To locate the biaxial strain in the (10-10) plane that brings the in-plane stress of MgZnO2 (R3m) to 1.59 GPa (tolerance 0.30 GPa), we carried out a series of PBE calculations with SIESTA. Calculations are available only at the following settings: -2, -1, +1 and +2 %.

An initial calculation at -1 % yields -1.64 GPa.
It is known that more stretching needs more tensile stress. As the value so far was too low, the search moved to +1 %, where the result was 1.77 GPa.
This lies within the tolerance of the target value, and the search therefore stops here.
The exact target of 1.59 GPa corresponds, by interpolation between the runs, to about +0.89 %.